Suppose we want the minimum direct gap of Ta2O5 (Cmmm) to be 2.994 eV, give or take 0.004 eV. What shear strain between [100] and [010] is needed? Calculations with rev-vdW-DF2, using CP2K, will tell us. You cannot pick any setting you like, though. A run can be carried out at 0, +1.8, +3.6 and +5.4 % only.

Starting at +1.8 %, we obtain 2.981 eV. Since the result is too low and one point tells us nothing about the direction, we add a run at +3.6 %. This gives 2.992 eV. That is close enough to the target of 2.994 eV, and we can stop.